Task: find the shear strain between [1-100] and [0001] at which the band gap of Al2GaN3 (P6_3mc) reaches 2.95 eV, within 0.01 eV. Each run calculates the band gap with revPBE+D3(BJ) in CP2K 2026.2. All calculations use structures relaxed earlier with PBE. Only the settings 0, +1.8, +3.6 and +5.4 % are available for runs.

Starting at 0 %, the result is 3.05 eV. Result of the first run, at the edge of the range: too high. The search therefore moves to the only side left and runs +1.8 %, obtaining 3.04 eV. The direction was right but the step too short. Going further, to +3.6 %, gives 3.00 eV. From a straight line through the last two results, the target lies near +5.8 %. At +5.4 %, the closest available setting, the result is 2.95 eV. With this result inside the tolerance, the search for 2.95 eV is complete.